The question was at which strain along [111] under uniaxial stress the density of NiSi2 (fluorite) would come to 4.891 g/cm³, with a tolerance of 0.004 g/cm³. Calculations with PBEsol in GPAW 26.7.0 were used to answer it. Only the settings -2, -1, 0, +1 and +2 % were accessible to the calculations.

A first run was made at 0 %. It gave 4.846 g/cm³.
The value at that point was too low. Since stretching a crystal usually lowers its density, the next run used -2 %, which gave 4.889 g/cm³.
With this result inside the tolerance, the search was complete after two runs.